Using GPAW 26.7.0 with r2SCAN, candidates among 13 films with (10-10) faces are calculated one by one until one has an ionisation energy of 4.6 eV, within 0.1 eV. From previous calculations, the band gap of each candidate is listed below.

| candidate | crystal structure | film | band gap (eV) |
|---|---|---|---|
| Ge(10-10) | P6_3/mmc | 3.5 Å, H-capped | 1.902 |
| CsCdBr3(10-10) | P6_3/mmc | 6.6 Å | 3.897 |
| ZrSiC2(10-10) | P6_3mc | 5.7 Å | 0.158 |
| HgSe(10-10) | P3_121 | 13.5 Å | 1.371 |
| AlP(10-10) | wurtzite | 6.7 Å | 2.192 |
| KAgBr2(10-10) | P-3m1 | 7.3 Å | 2.858 |
| MgZnO2(10-10) | R-3m | 4.3 Å | 1.178 |
| SiC(10-10) | wurtzite | 16.0 Å, H-capped | 2.928 |
| ZnTe(10-10) | P6_3mc | 11.1 Å | 1.760 |
| ZnSe(10-10) | P6_3mc | 3.4 Å | 2.657 |
| CsICl2(10-10) | R-3m | 3.6 Å | 3.223 |
| Zr2HfS6(10-10) | P-3m1 | 8.1 Å | 1.567 |
| InAs(10-10) | wurtzite | 7.4 Å | 1.114 |

Earlier results for films with (10-10) faces show that those with a larger band gap mostly have a higher ionisation energy. This guides the choice. Beginning with KAgBr2(10-10) gives 5.7 eV. Since the value is too high, a crystal with a smaller band gap is chosen next. This is ZnTe(10-10), with 1.760 eV, and it gives 5.4 eV. The result is above target. Next comes InAs(10-10), whose band gap is smaller at 1.114 eV, and it gives 5.1 eV. To bring the value down, ZrSiC2(10-10) is chosen (band gap 0.158 eV, smaller). Result: 2.9 eV. Closest so far: InAs(10-10), at 5.1 eV. The search rule and the results point to a band gap from 0.158 eV to 1.114 eV for the wanted crystal, and no untried candidate has one in that range. Search closed after four runs with no crystal found.